Calculations with PET-OMat-S in UPET are used to find the strain along [001] under uniaxial stress at which the density of TaAl (P4/mmm) comes to 10.186 g/cm³, within 0.006 g/cm³. The choice is limited to -1, 0, +1 and +2 %, since these are the only settings at which runs can be made.

The first run, at 0 %, gives 10.274 g/cm³. It is known that stretching a crystal usually lowers its density. As the value obtained so far is too high, the search moves to +1 %, and the result there is 10.230 g/cm³. A straight line through the last two runs reaches the target at about +2.0 %. The nearest available setting is +2 %, which gives 10.188 g/cm³. This meets the target of 10.186 g/cm³ within the tolerance, and no further runs are needed.